### Searching crystals of the CdI2 type for a target Fermi velocity

Among 8 crystals of the CdI2 type, we look for a Fermi velocity of 4.12 ×10⁵ m/s, with a tolerance of 0.10 ×10⁵ m/s. The Fermi velocity is calculated with r2SCAN in VASP, one crystal after another. The volume per atom of each candidate is known from previous calculations and is given in the table.

| candidate | volume per atom (Å³) |
|---|---|
| PdTe2 | 25.08 |
| V2N | 10.46 |
| Ti2O | 12.15 |
| MgAl2 | 17.91 |
| MnNi2 | 10.38 |
| Ag2O | 14.24 |
| Nb2N | 13.67 |
| Ta2N | 13.40 |

Earlier work on crystals of the CdI2 type shows that their Fermi velocities mostly grow with their volumes per atom, so the volume per atom of a candidate is a fair guide to its Fermi velocity. We start with Ta2N, which gives 6.60 ×10⁵ m/s. Since the value is too high, we move to MnNi2, which has a smaller volume per atom (10.38 Å³). The result is 2.62 ×10⁵ m/s. A linear estimate from the last two results places the target near a volume per atom of 11.52 Å³. The closest remaining candidate is Ti2O, with 12.15 Å³. It gives 4.21 ×10⁵ m/s. So this is the crystal that matches the target of 4.12 ×10⁵ m/s, and the search ends.